Which of 11 crystals of space group Immm reaches a formation energy of -0.4696 eV/atom within 0.0900 eV/atom? I address this with r2SCAN calculations in GPAW, one candidate after another. The table gives the mean nearest-neighbour distance of every candidate, as obtained in earlier calculations.

| candidate | mean nearest-neighbour distance (Å) |
|---|---|
| Ag2Mo | 2.6755 |
| NbMo3SiC3 | 2.1987 |
| Ti2NbN3 | 2.1226 |
| HfTa4C5 | 2.2335 |
| TiGe2 | 2.7448 |
| SiSn3O8 | 1.9004 |
| Ge5Se4S | 2.7627 |
| VPt2 | 2.6966 |
| Zr3SiO8 | 1.9170 |
| Ge2PbS3 | 2.7015 |
| Co4NiSi10 | 2.2978 |

Since earlier results for crystals of space group Immm mostly pair a larger mean nearest-neighbour distance with a higher formation energy, I use the mean nearest-neighbour distance to pick which candidate to try.

A first calculation for SiSn3O8 yields -2.0283 eV/atom. Too low. A crystal with a larger mean nearest-neighbour distance comes next, namely Co4NiSi10 at 2.2978 Å, which gives -0.4079 eV/atom. This crystal matches the target of -0.4696 eV/atom within the tolerance, so it is the one I was looking for. The search took two runs.